Matching the density of ZnCdTeSe (P3m1) to a goal through the biaxial strain in the (0001) plane

We want to find the biaxial strain in the (0001) plane at which ZnCdTeSe (P3m1) has a density of 5.767 g/cm³, give or take 0.007 g/cm³. To find it, we run Stillinger-Weber calculations in LAMMPS 22 Jul 2025. The available settings are limited to -1, -0.5, 0, +0.5 and +1 %.

The first calculation is done at 0 %. It comes out at 5.732 g/cm³. Our current value is too low, and stretching a crystal usually lowers its density. The search therefore moves to -0.5 %, which gives 5.768 g/cm³.

That is within the tolerance, so the search ends here. Between the runs, the value would pass exactly 5.767 g/cm³ at about -0.486 %, judging by interpolation.